Let's find a crystal among 12 crystals that contain phosphorus whose maximum zone-centre phonon frequency without LO shift is 402.6 cm⁻¹, within 20.0 cm⁻¹. We run VASP 6.6.1 with PBE on one candidate at a time. The table below lists the volume per atom for each candidate, taken from earlier calculations.

| candidate | structure | volume per atom (Å³) |
|---|---|---|
| BaSnP2O8 | C2/m | 14.75 |
| GaIn3Sb3P | Pmm2 | 32.21 |
| Ba3MgP2O | P4/mmm | 32.65 |
| AlGa2P2N | P3m1 | 17.30 |
| AlAsPN | R3m | 16.90 |
| Al2AsP | Cm | 22.14 |
| YAu2P2 | I4/mmm | 18.91 |
| Ca3Ag3AsP2 | P-6 | 20.71 |
| GaInAsP | P-4m2 | 25.03 |
| MgAgP | P-62m | 17.72 |
| AlBP2 | P3m1 | 16.13 |
| KZnP | P6_3/mmc | 24.96 |

Earlier results give a useful rule for crystals that contain phosphorus: where the volume per atom is larger, the maximum zone-centre phonon frequency without LO shift is mostly lower. We let this guide the choice. We start with GaInAsP, and its maximum zone-centre phonon frequency without LO shift comes out as 329.6 cm⁻¹. This is below the target. The next crystal is KZnP, whose volume per atom of 24.96 Å³ is smaller. It gives 307.3 cm⁻¹. That went the wrong way: KZnP took us away from the target. The volume per atom is only a rough guide. With the value below the target, Al2AsP is tried next for its smaller volume per atom of 22.14 Å³. The result is 415.2 cm⁻¹. This is the crystal we were looking for, so the search ends here.